# Solving for the biaxial strain in the (010) plane at which ZrPtSi2 (Pmn2_1) reaches a target density of states near the Fermi level

We seek the biaxial strain in the (010) plane at which ZrPtSi2 (Pmn2_1) has a density of states near the Fermi level of 0.338 states/eV per atom, within 0.005 states/eV per atom. The calculations use PBE in VASP 6.6.1. The search is limited to the settings -2.4, -1.2, 0, +1.2 and +2.4 %.

The search begins at 0 %. This gives 0.278 states/eV per atom. Too low. A single run cannot show the direction. The next run is at +2.4 %. It yields 0.338 states/eV per atom. This is within the tolerance. The search ends.